# A search among crystals of space group Cm that contain oxygen for a crystal with a given band gap

Which of 14 crystals of space group Cm that contain oxygen has a band gap of 1.505 eV, within 0.100 eV? We answer this by calculating one candidate at a time with SCAN in VASP. All structures come from a preceding relaxation carried out with PBEsol.

For every candidate, the mean atomic mass is known beforehand. It is given in the following table.

```
candidate    mean atomic mass (u)
Ga3InO6                      42.0
MnZnO2                       38.1
VW2MoO10                     48.2
Ta2NbVO10                    47.6
Y3ScSi6N8O6                  28.7
HfTi3O8                      37.5
GaInO3                       46.5
AlBiO3                       56.8
Ti4SN4O                      29.6
ZnNiO2                       39.0
Al3InCd2O8                   39.2
YAlO3                        32.8
Mn2SiTeO7                    34.3
AlInO3                       38.0
```

For crystals of space group Cm that contain oxygen, earlier results indicate that the band gap is mostly smaller when the mean atomic mass is higher. The next candidate is chosen with this in mind.

The first candidate is GaInO3. Its band gap comes out as 1.947 eV. The result is above the target. We therefore choose a candidate with a higher mean atomic mass, namely VW2MoO10 (48.2 u), and obtain 0.000 eV. Linear estimate from the last two points: a mean atomic mass of about 46.9 u. The closest remaining candidate is Ta2NbVO10, at 47.6 u, and it yields 1.480 eV. The search is complete: this is the crystal we were after, found after three runs.